Which of 15 crystals that contain yttrium has a volume per atom of 14.02 Å³, within 0.60 Å³? We calculate the volume per atom for one candidate at a time, with PW91 in SIESTA. The known values of the mean atomic mass are these:

\begin{tabular}{lrr}
\hline
candidate & structure & mean atomic mass (u) \\
\hline
YTaO4 & P2/c & 55.6 \\
YPO4 & I4\_1/amd & 30.6 \\
Y3NbO7 & Cmmm & 42.9 \\
LiYTi2O6 & Pmn2\_1 & 28.8 \\
YSc2N3 & I4/mmm & 36.8 \\
LaYO3 & P3m1 & 55.2 \\
YAl3N4 & R-3m & 28.2 \\
Y2Al3Cd3 & P-6m2 & 74.5 \\
YPt & Pnma & 142.0 \\
Y2BeAs2Te & P-6m2 & 77.4 \\
YZn & CsCl type & 77.1 \\
YAlN2 & R-3m & 36.0 \\
YPtBi & half-Heusler & 164.3 \\
YAg2B2C & I4/mmm & 56.4 \\
YGa2 & P6/mmm & 76.1 \\
\hline
\end{tabular}

Earlier results hold a useful hint for crystals that contain yttrium. Those with a higher mean atomic mass tend to have a larger volume per atom. So the mean atomic mass guides the search.

The search begins with LiYTi2O6, which gives 11.01 Å³.

The result is too low. A crystal with a higher mean atomic mass should help. We choose Y3NbO7, at 42.9 u, and get 13.68 Å³.

So this is the crystal we were looking for.